Which of the 8 films with (0001) faces reaches a work function of 3.832 eV, within 0.030 eV, follows from calculations with PBEsol in VASP, run for one candidate at a time.

Each candidate already has a calculated mean nearest-neighbour distance from earlier work, listed here:

| candidate | crystal structure | film | mean nearest-neighbour distance (Å) |
|---|---|---|---|
| ScCd3(0001) | – | 10 Å, Cd at the surface | 2.997 |
| Pb(0001) | hcp | 17.5 Å | 3.415 |
| CdAg3(0001) | P6_3/mmc | 7.1 Å | 2.896 |
| TiCoO3(0001) | R-3 | 13.8 Å | 1.887 |
| InC(0001) | P6_3/mmc | 12.5 Å | 2.226 |
| Ag3Au(0001) | – | 9 Å, Ag at the surface | 2.857 |
| Al3Ni2(0001) | R-3m | 9.9 Å | 2.476 |
| AgAu2(0001) | – | 14 Å, Au at the surface | 2.862 |

Among films with (0001) faces, a larger mean nearest-neighbour distance mostly goes with a smaller work function, according to earlier results. The search uses this to choose candidates. A calculation for InC(0001), the first candidate, gives a work function of 4.443 eV. Since the value lies above the target, the search picks CdAg3(0001), whose mean nearest-neighbour distance of 2.896 Å is larger. It gives 4.494 eV. Contrary to the rule of thumb, the value for CdAg3(0001) lies further from the target, so other factors besides the mean nearest-neighbour distance play a part. Since the value lies above the target, the search picks Pb(0001), whose mean nearest-neighbour distance of 3.415 Å is larger. It gives 3.850 eV. This matches the target of 3.832 eV, and the search ends after three runs.